Among 14 crystals that contain phosphorus, the aim is to find a crystal with a mean nearest-neighbour distance of 2.0233 Å, within 0.0300 Å. Each candidate is calculated in turn, using PET-OMAD-S in UPET. The mean atomic mass of every candidate is already known and is listed in the table below.

| candidate | mean atomic mass (u) |
|---|---|
| Ga3As2P (P6_3mc) | 65.00 |
| Be2Pb2As3P (R3m) | 86.02 |
| AlGaInSb2P (C222_1) | 81.00 |
| Cu3AsP (Pmm2) | 59.31 |
| Al4SbPS3 (P-6m2) | 39.65 |
| AlBP2 (C2/m) | 24.93 |
| Sr3P2O8 (R-3m) | 34.83 |
| Al2In4Sb2AsP3 (Cm) | 77.05 |
| InBAsP (Pmm2) | 57.88 |
| GaIn2P3 (Imm2) | 65.38 |
| Al2Pt4P3I3 (P3m1) | 108.99 |
| AlB2AsP2 (Imm2) | 30.91 |
| B3P2N (Imm2) | 18.06 |
| Li2ZnCdP2 (R3m) | 42.27 |

The choice is guided by earlier results for crystals that contain phosphorus, where the mean nearest-neighbour distance is mostly larger when the mean atomic mass is higher.

Starting the search, Al2In4Sb2AsP3 is calculated first and gives 2.5154 Å. Since the result lies above the target, a crystal with a lower mean atomic mass is taken next: AlB2AsP2, at 30.91 u, which gives 2.0640 Å. The linear estimate from the last two results is a mean atomic mass of about 26.75 u. Among those left, AlBP2 lies closest (24.93 u) and gives 2.0102 Å. This crystal satisfies the target within the tolerance, which ends the search after three runs.